### In search of the right strain along [001] under uniaxial stress: the density of ZnNiCu2 (P4/mmm)

For ZnNiCu2 (P4/mmm), I searched for the strain along [001] under uniaxial stress that sets its density to 9.217 g/cm³, within 0.006 g/cm³, using PBEsol in SIESTA 5.4.2. The settings available to me were limited to -3, -1.5, 0, +1.5 and +3 %.

I began with 0 %, which gives 9.159 g/cm³.
So far the value was too low. It is well established that stretching a crystal usually lowers its density, so the next setting to try was -3 %, and it gave 9.217 g/cm³.
This is within the tolerance, so the search is over.